The aim here is to find the pressure at which WTeS (P-6m2) has a lattice parameter c of 12.370 Å, within 0.030 Å, using PBE+D3(BJ) calculations in GPAW. No intermediate settings are available, as runs are limited to 0, 1.5, 3 and 6 GPa.

The first run, at 0 GPa, gives 12.942 Å.

At this point the result is too high. It is known that pressure usually shortens the lattice parameters, so the search moves to 1.5 GPa, obtaining 12.738 Å.

Drawing a straight line through the two most recent points suggests about 4.2 GPa. The closest setting that can be used is 3 GPa, yielding 12.587 Å.

A straight line through the last two runs reaches the target at about 5.2 GPa. The nearest available setting is 6 GPa, which gives 12.371 Å.

As this falls within the tolerance, the search is complete after four runs.